## Adjusting the shear strain ε_xy to set the shortest interatomic distance of PbF2 (fluorite)

For PbF2 (fluorite), we searched for the shear strain ε_xy yielding a shortest interatomic distance of 2.597 Å within 0.001 Å, with each run calculated at the PBE level in the unnamed plane-wave code. Runs can be carried out only at 0, +0.57, +0.86, +1.43 and +1.71 %, with no intermediate settings.

Starting at +0.86 %, we obtain 2.589 Å.

As the value falls short of the target and one run alone gives no indication of direction, we tried +0.57 % next and obtained 2.592 Å.

A straight line through the last two runs reaches the target at about +0.09 %. The nearest available setting is 0 %, which gives 2.598 Å.

With 2.598 Å at 0 %, the target of 2.597 Å is reached after three runs.

All runs described above are summarised below, listed in the sequence in which they were performed.

```
strain (%),shortest distance (Å)
0.86,2.589
0.57,2.592
0,2.598
```